Candidates among crystals with the rock-salt structure for a specified volume per atom

Using TPSS in VASP, I calculate the volume per atom of one candidate at a time, looking among 10 crystals with the rock-salt structure for a value of 44.0 Å³ within 1.0 Å³. Each candidate's mean atomic mass is known in advance. The table gives it.

```
candidate,mean atomic mass (u)
ZrB,51.0
NiSb,90.2
ZnSe,72.2
TaN,97.5
YP,59.9
SrTe,107.6
HfC,95.3
VN,32.5
FeO,35.9
BaTe,132.5
```

I rely on a trend from earlier results for crystals with the rock-salt structure: those whose mean atomic mass is higher mostly have a volume per atom that is larger.

Starting with ZrB, I obtain 14.7 Å³.

That is too low, so I turn to a crystal with a higher mean atomic mass: BaTe, at 132.5 u. It gives 44.0 Å³.

This crystal fits the requirement. Search complete.